Finding the biaxial strain in the (0001) plane that gives ZnS (P6_3mc) a chosen band gap

Target: a band gap of 2.242 eV for ZnS (P6_3mc), within 0.009 eV, reached by adjusting the biaxial strain in the (0001) plane. Method: PBE, in FLEUR. The geometries come from a prior relaxation with PBEsol, a method other than the one used for the properties. Within this protocol, a run can be made at each of -1.6, -0.8, 0, +0.8 and +1.6 %, and at no setting outside this list.

Starting at 0 %, the result is 2.259 eV. The value is too high so far. To learn how it responds, the next run is at +1.6 %, giving 2.128 eV. The target lies between the results at 0 % and +1.6 %, so the next run is at +0.8 %, between the two. It gives 2.216 eV. No available setting meets the target. The neighbouring settings 0 % and +0.8 % give results on either side of 2.242 eV, yet both fall outside the tolerance. Of the two, 0 % comes closest at 2.259 eV, and linear interpolation places the target at about +0.32 %.